The task is to find, among 13 crystals of three elements, a crystal with a minimum direct gap of 2.290 eV, to within 0.080 eV. Each candidate is calculated separately with PBEsol+D3 in PySCF. Structure relaxation was done separately, with PBE+D3(BJ), before these runs. Each candidate's mean atomic mass is already available. The table lists it.

```
candidate        mean atomic mass (u)
Al2SeS (R3m)                     41.2
In4Se3S (P3m1)                   91.0
BaSnF4 (P4/nmm)                  55.3
BiSbI6 (R3)                     136.5
Bi3Te2Se (P3m1)                 160.2
ZnSnO2 (P4mm)                    54.0
Ga4Se3S (P3m1)                   68.5
In4Se3S (Cm)                     91.0
Sn2SeS3 (P3m1)                   68.8
Al2TeSe (P-6m2)                  65.1
In2SeS (P2_1/m)                  85.2
AlB3N4 (P-6m2)                   14.4
CdSnO2 (P4mm)                    65.8
```

For crystals of three elements, earlier results link a higher mean atomic mass to a smaller minimum direct gap in most cases. The choice of candidates follows this rule. The search begins with BiSbI6, which gives 2.139 eV. We need a higher value and therefore a lower mean atomic mass. The next candidate, In4Se3S (Cm) (91.0 u), yields 0.244 eV. With In4Se3S (Cm) the result got worse, contrary to the rule of thumb. This shows that the mean atomic mass is only a rough guide. We continue. Since the value is below the target, the next choice is AlB3N4, whose mean atomic mass is lower at 14.4 u. The result is 2.303 eV. This crystal is the one that was looked for, and the search ends.